Question: which of 12 crystals that contain mercury reaches a Debye temperature of 295.91 K, within 2.00 K? Candidates are taken one by one and calculated with Stillinger-Weber in LAMMPS 22 Jul 2025.

The mean atomic mass of each candidate is already known and is listed below.

```
candidate     structure  mean atomic mass (u)
Cd2HgTe3          I-4m2                134.70
ZnHg5SeS5            P2                108.97
Cd2Hg2TeSeS2       Amm2                112.09
Cd2Hg3Te3Se2         Cm                136.73
Hg2SeS              R3m                128.05
CdHg5Te6           P31m                156.75
ZnHg3Te2S2           Cm                123.31
Cd2HgTeSeS           C2                110.67
Hg2TeSe           P-4m2                151.94
Cd4HgTe3Se2         R3m                119.10
Zn2CdHgS4          P3m1                 71.50
Hg4TeS3            P3m1                128.27
```

Among crystals that contain mercury, a higher mean atomic mass has mostly gone with a lower Debye temperature in earlier results. The search uses this to pick candidates.

For Hg4TeS3, the first candidate, the result is 173.76 K. Since the value lies below the target, we take Zn2CdHgS4, whose mean atomic mass is lower at 71.50 u. Its result is 295.64 K. Since this lies within the tolerance, the search ends with this crystal.